### Crystals with the Heusler structure with a specified Debye temperature

This section searches 15 crystals with the Heusler structure for a Debye temperature of 514.44 K within 9.00 K, calculating one candidate after another with r2SCAN in VASP.

The mean nearest-neighbour distance of each candidate is known from earlier calculations and is listed below.

```
candidate  mean nearest-neighbour distance (Å)
TiRu2Sn                                   2.71
MgNi2Sb                                   2.65
TiTaRu2                                   2.70
TaAlFe2                                   2.54
MnCo2Ge                                   2.46
AlRu2Mo                                   2.63
TiAlRu2                                   2.62
AlGaCo2                                   2.45
MgNi2Sn                                   2.65
V2FeW                                     2.57
TaFe2W                                    2.63
ZrCo2Sn                                   2.71
MnCo2Sb                                   2.59
LaAlHg2                                   3.17
NbAlFe2                                   2.54
```

In earlier results for crystals with the Heusler structure, the Debye temperature mostly falls as the mean nearest-neighbour distance rises: a larger mean nearest-neighbour distance goes with a lower Debye temperature. The candidates are chosen accordingly.

Run 1: TaFe2W, 320.41 K.

Since the value lies below the target, AlGaCo2 is chosen for its smaller mean nearest-neighbour distance of 2.45 Å. It yields 548.23 K.

A linear estimate gives about 2.48 Å for the mean nearest-neighbour distance required. Among the candidates not yet calculated, MnCo2Ge is closest at 2.46 Å. Its result is 510.40 K.

This is the crystal sought. The search is complete after three runs.